**LaCuSeO (P4/nmm): minimum optical phonon frequency as a function of biaxial strain in the (001) plane**

The question addressed was at what biaxial strain in the (001) plane the minimum optical phonon frequency of LaCuSeO (P4/nmm) would be 16.02 cm⁻¹, with a tolerance of 2.00 cm⁻¹. It was answered by a series of PBEsol calculations in VASP. The calculations were restricted to 0, +1, +2 and +3 %, and no other settings were available.

At +2 %, the initial calculation yielded 34.40 cm⁻¹. This was higher than the target. A single result did not show in which direction to move, so the calculation was repeated at +3 %, which gave 17.38 cm⁻¹. This value satisfied the tolerance set for the target, and the search finished after two runs in total.